The aim is to find the pressure at which the lattice parameter a of ZrZn2AuPd4 (R-3m) reaches 4.4993 Å, within 0.0050 Å. Calculations with SevenNet-l3i5 in SevenNet are used to answer this. Only the settings 0, 2.5, 5 and 10 GPa were available for the runs.

At 0 GPa, the first calculation gives a value of 4.5269 Å. At this point the result is too high. It is known that pressure usually shortens the lattice parameters. This points the search toward 2.5 GPa, where the value is 4.4997 Å. This meets the target of 4.4993 Å within the tolerance, so the search stops after two runs.